Which of these 10 crystals of space group C2/m reaches a band gap of 0.46 eV? A miss of up to 0.09 eV is allowed. We compute the band gap of one candidate after another, using LAK in VASP. The geometries come from an earlier relaxation with PBE. For each candidate we already have the mean atomic mass:

```
candidate      mean atomic mass (u)
TiGe3O8                        32.8
Hf2In2O7                       63.5
La3Re2O10                      63.3
Fe2CoNi4Pd                     64.0
Ru2PbAs2H2O10                  42.4
Sr2LaTaP4                      77.4
PdPtTe4                       135.3
In3Au5O4                      116.1
YSc2AlN4                       32.7
Bi                            209.0
```

We use a rule from earlier results for crystals of space group C2/m. A higher mean atomic mass usually comes with a smaller band gap. This guides the choice. We begin with Bi. It gives 0.00 eV. The result is below the target. We move to PdPtTe4, with a lower mean atomic mass of 135.3 u. Its result is 0.00 eV. The value falls short. We choose In3Au5O4 next, since its mean atomic mass, 116.1 u, is lower. It gives 0.00 eV. That is too low. So we pick a crystal with a lower mean atomic mass: Sr2LaTaP4, whose mean atomic mass is 77.4 u. It gives 0.00 eV. Too low. The next candidate should have a lower mean atomic mass. We take La3Re2O10 (63.3 u), which gives 0.48 eV. La3Re2O10 meets the target with 0.48 eV. The search took five runs.